Goal: find the biaxial strain in the (100) plane at which the minimum direct gap of Cu2CN2 (I4/mmm) is 1.948 eV, give or take 0.005 eV. The calculations are done with G0W0@PBE in VASP. These calculations start from structures that had already been relaxed with PBEsol. The available settings are -2.25, -1.5, -0.75 and 0 %, and no others can be run.

The first result, at 0 %, is 1.868 eV. The first run already used the setting at one end of the range, and the result came out too low. That leaves only the settings on one side, so the next run uses -1.5 %, which gives 1.962 eV. The target lies between the results at -1.5 % and 0 %, so we try -0.75 %, which lies between them. It gives 1.935 eV. Between the neighbouring settings -1.5 % and -0.75 %, the result passes 1.948 eV, but neither run is close enough to count. The best we have is -0.75 %, with 1.935 eV. If the result changed linearly between the two, the target would be reached at about -1.11 %.